The search covers 10 films that contain tellurium and stops at one whose ionisation energy is 5.05 eV, within 0.04 eV. Calculations use HSE06 in the unnamed code, one candidate per run. A prior relaxation with r2SCAN provided the crystal structures for these calculations.

The following table lists the band gap for each candidate, taken from earlier calculations.

| candidate | crystal structure | film | band gap (eV) |
|---|---|---|---|
| BaMo3Te3(0001) | P6_3/m | 4.6 Å | 1.61 |
| MgZn2Cd2Te5(11-20) | R3m | 4.5 Å | 3.08 |
| ZnHg2Te3(010) | Imm2 | 6.7 Å | 1.74 |
| Hg3TeS2(11-20) | P3m1 | 4.4 Å | 2.02 |
| Cu2SnTe3(100) | Imm2 | 4.3 Å | 1.02 |
| ZnHg2TeS2(100) | Imm2 | 8.6 Å | 2.03 |
| Cu2SiTe3(100) | Imm2 | 4.2 Å | 1.51 |
| Zn5Te4Se(11-20) | R3m | 8.5 Å | 2.67 |
| Cu2GeTeS2(100) | Imm2 | 7.8 Å | 1.16 |
| La2SbTe3(100) | P4/nmm | 8.8 Å | 0.63 |

Among films that contain tellurium, a larger band gap mostly goes with a higher ionisation energy, according to earlier results. This guides the choice of candidates.

The search starts with La2SbTe3(100), which gives 4.92 eV. Since the value is below the target, a crystal with a larger band gap is chosen next. This is Cu2SnTe3(100), at 1.02 eV, and it gives 5.08 eV. The result is close enough to the target, and the search stops at this crystal.